The question addressed here is which of 10 films with (100) faces reaches a band gap of 2.2 eV, allowing a deviation of 0.2 eV. Candidates were calculated singly with r2SCAN in VASP.

The following table lists the mean nearest-neighbour distance of each candidate, taken from earlier calculations.

```
candidate      crystal structure    film  mean nearest-neighbour distance (Å)
Al3Ni2Ru(100)               Cmmm   6.1 Å                                 2.47
Li2SO4(100)               P2_1/c   8.1 Å                                 1.60
TaAlO4(100)                 C2/m  11.6 Å                                 1.86
K2Zn6O7(100)            P4_2/mnm  10.8 Å                                 2.02
AgAu3Pd2(100)               C2/m  11.6 Å                                 2.83
LaCuSeO(100)              P4/nmm   6.0 Å                                 2.33
RuMo(100)                     C2  10.5 Å                                 2.56
ZrSO(100)                 P4/nmm   7.2 Å                                 2.29
PtRu(100)                 Pmn2_1   5.4 Å                                 2.54
Sr2AlPd2(100)               Fdd2   5.1 Å                                 2.70
```

In earlier results for films with (100) faces, crystals with a larger mean nearest-neighbour distance have mostly shown a smaller band gap. This observation is used to choose among the candidates.

The search begins with TaAlO4(100), which gives 4.4 eV.

The next candidate is ZrSO(100), selected for its larger mean nearest-neighbour distance of 2.29 Å, since the previous value was too high. Its result is 2.2 eV.

The result falls within the tolerance, so this crystal is the one that was looked for, and the search ends after two runs.